Finding the pressure that gives SiGe2Pb3 (P3m1) a target lattice parameter c

Runs with PBE in Quantum ESPRESSO are used to find the pressure at which the lattice parameter c of SiGe2Pb3 (P3m1) equals 10.946 Å within 0.007 Å. Calculations are available only at the following settings: 0, 0.5, 1 and 1.5 GPa.

The search begins at 0 GPa, with a result of 11.079 Å.

So far the result is too high. It is known that pressure usually shortens the lattice parameters. The search therefore continues with 1 GPa and obtains 10.989 Å.

The last two runs, joined by a straight line, point to about 1.48 GPa. The run at 1.5 GPa, the nearest setting, gives 10.948 Å.

With 10.948 Å at 1.5 GPa, the target of 10.946 Å is met. The search took three runs.